This search goes through 13 crystals that contain zirconium to find a Young's modulus of 102.85 GPa, within 10.00 GPa. One candidate is calculated at a time, using PET-MAD-S 1.6 in UPET.

The table below gives the formation energy of every candidate, taken from earlier calculations.

```
candidate	structure	formation energy (eV/atom)
ZrHfGe2S8	P422	-0.9432
Zr2TiTaSi4	Pm	-0.8126
ZrHfN2	P3m1	-1.9502
Zr2SbAs3S12	Pm	-0.5867
Zr2VCN2	P3m1	-1.4458
Zr2W3MoN6	Cm	-0.7579
ZrGeSn3C3	R3m	0.5570
ZrGa2Cu	P4/nmm	-0.3779
ZrHfN2	Fdd2	-1.9501
Zr2Nb3C2N3	I4mm	-1.2203
ZrTiC2	I4_1/amd	-0.9749
ZrHfSi2	Pmn2_1	-0.9263
Zr2MoCN2	P3m1	-1.2433
```

The search relies on a trend seen in earlier results for crystals that contain zirconium. Those with a higher formation energy mostly have a lower Young's modulus.

First comes ZrTiC2, with a Young's modulus of 389.76 GPa. Since the value is too high, ZrGeSn3C3 is chosen next for its higher formation energy, 0.5570 eV/atom. It gives 107.26 GPa. That matches the target of 102.85 GPa, so this is the crystal sought. The search stops here.